**Which of the crystals of space group P4/mmm has the wanted bulk modulus**

This search goes through 13 crystals of space group P4/mmm to find one whose bulk modulus is 255.0 GPa, within 6.0 GPa. Candidates are run one at a time with PET-OMAD-S in UPET.

For each candidate, the volume per atom is already available from earlier calculations. The values are as follows.

| candidate | volume per atom (Å³) |
|---|---|
| Mg4GePb | 23.90 |
| Y2CuIr | 19.60 |
| TaNbP2 | 15.85 |
| Ti6AlInC2 | 14.49 |
| LuYMg6 | 24.33 |
| MgHgS2 | 19.03 |
| CaLi2HfSn4 | 21.71 |
| ScAl2In | 18.53 |
| Sc2CuRu | 16.13 |
| Al3Co | 13.77 |
| Cs2YAgI6 | 43.11 |
| Al2CuRu | 12.99 |
| TiNbC2 | 10.49 |

To choose the next candidate, the workflow relies on earlier results for crystals of space group P4/mmm: in these, a larger volume per atom mostly comes with a lower bulk modulus.

The first candidate is LuYMg6, and its bulk modulus comes out as 40.9 GPa. Since the value is too low, we pick TiNbC2, whose volume per atom is smaller at 10.49 Å³. The calculation gives 256.2 GPa. Its result is within the tolerance, so the search stops here with this crystal as the answer.